Finding the pressure that gives CoRuSi2 (P4mm) a target lattice parameter c

To find the pressure at which CoRuSi2 (P4mm) has a lattice parameter c of 5.1238 Å (within 0.0040 Å), I ran a series of PBE calculations in Quantum ESPRESSO. No settings other than 0, 3, 6, 9 and 12 GPa can be used for the runs.

At 0 GPa, the calculation gives 5.2121 Å. Because pressure usually shortens the lattice parameters, and the current value is too high, the appropriate next step is 6 GPa. The run there gives 5.1660 Å. Linearly, the target would be reached at about 11.5 GPa. The nearest setting available is 12 GPa, and it yields 5.1265 Å. With the result inside the tolerance, the search stops at this point.

All of the runs discussed so far are collected in the following table, in the sequence in which they were performed.

| pressure (GPa) | c (Å) |
|---|---|
| 0 | 5.2121 |
| 6 | 5.1660 |
| 12 | 5.1265 |